Which of 12 crystals that contain vanadium comes to a longitudinal speed of sound of 6.82 km/s, within 0.20 km/s? Calculations with PET-OMat-S in UPET, made one candidate at a time, answer this. The table below lists the mean nearest-neighbour distance of each candidate, taken from earlier calculations.

| candidate | mean nearest-neighbour distance (Å) |
|---|---|
| VCrP2 (P-3m1) | 2.35 |
| VCo2 (CdI2 type) | 2.49 |
| V5MoN6 (P-6m2) | 2.08 |
| VSi4C5 (R3m) | 1.90 |
| Li4VO4 (I-4) | 1.86 |
| Ti2TaVO8 (Pmmm) | 1.97 |
| VRe3P4 (Pmm2) | 2.40 |
| VN (rock salt) | 2.06 |
| VAlO3 (cubic perovskite) | 1.97 |
| ZrVWC2 (R3m) | 2.14 |
| V3CN2 (Immm) | 2.03 |
| TiTaV2C4 (C2/m) | 2.10 |

Earlier results for crystals that contain vanadium show that those with a larger mean nearest-neighbour distance mostly have a lower longitudinal speed of sound, and I used this to guide the choice.

I began with VSi4C5, which gave 10.37 km/s. As the result was above the target, the next candidate needed a larger mean nearest-neighbour distance. VRe3P4, with 2.40 Å, gave 5.79 km/s. A straight line through the last two results put the target at a mean nearest-neighbour distance of about 2.29 Å. Of the remaining candidates, VCrP2 came nearest (2.35 Å) and gave 8.06 km/s. I found no crystal that meets the target of 6.82 km/s. Judging by the values obtained and by the rule used to choose candidates, the sought crystal would have a mean nearest-neighbour distance from 2.35 Å to 2.40 Å. None of the candidates not yet computed lies in this interval. Of those computed, VRe3P4 came closest, with 5.79 km/s.